This section searches 10 crystals of four elements for a mean nearest-neighbour distance of 1.970 Å within 0.050 Å, calculating one candidate after another with PET-OMAD-S in UPET. The mean atomic mass of each candidate, known beforehand, is given in the table.

```
candidate    structure  mean atomic mass (u)
CsAgPb2I6       P4/mmm                 141.7
CsKICl          P4/mmm                  83.6
ZrHf3TiN5         Imm2                  74.5
PtGeTeSe        P4/mmm                 118.6
Sc3AlGa2N6        C2/m                  32.1
TaMoCN              Cm                  75.7
In4SbAsP2         Pmm2                  89.7
CsRbSnI6         F-43m                 122.1
Ta2W3Si5Ge5         Cm                  94.5
ScAl2GaN4        P-42m                  28.1
```

For crystals of four elements, earlier results indicate that the mean nearest-neighbour distance is mostly larger where the mean atomic mass is higher. The search uses this as a guide.

Calculation begins with CsRbSnI6, which gives 3.132 Å. The value is above the target, which calls for a lower mean atomic mass. Sc3AlGa2N6, at 32.1 u, gives 2.124 Å. Since the value lies above the target, ScAl2GaN4 is chosen for its lower mean atomic mass of 28.1 u. It yields 1.938 Å. The tolerance is met, and this crystal is the one looked for. The search took three runs.